Finding the share of Sn replaced by Si that gives Li2SnF6 (P321) a chosen lattice parameter a

For Li2SnF6 (P321), we look for the share of Sn replaced by Si that gives a lattice parameter a of 8.403 Å within 0.030 Å. The lattice parameter a is calculated with HSE06, using the unnamed plane-wave code. For this question, the set of allowed settings is fixed: 0, 33.3, 66.7 and 100 %.

Starting at 0 %, the calculation gives 8.786 Å. The result of the first run, made at the edge of the range of settings, was above the target. This leaves settings on one side only. Of these, 66.7 % is run next, with the result 8.422 Å. The result meets the target of 8.403 Å within the tolerance. The search stops here.